The share of S replaced by Se at which PbS (rock salt) reaches a given volume per atom

At what share of S replaced by Se does the volume per atom of PbS (rock salt) come to 30.386 Å³, within 0.100 Å³? This is answered by calculations with PBE, carried out in CP2K 2026.2. Calculations exist at 0, 25, 50, 75 and 100 %. Settings in between were not run.

The first setting tried is 0 %, and the result is 27.496 Å³.

The search started at one end of the available settings. That first value is too low, so the remaining candidates all lie on one side, and 50 % comes next. Its result is 28.976 Å³.

The last two runs define a straight line that meets the target at about 98 %. The nearest setting available is 100 %, where the calculation gives 30.368 Å³.

This meets the target of 30.386 Å³ within the tolerance. The search took three runs in total.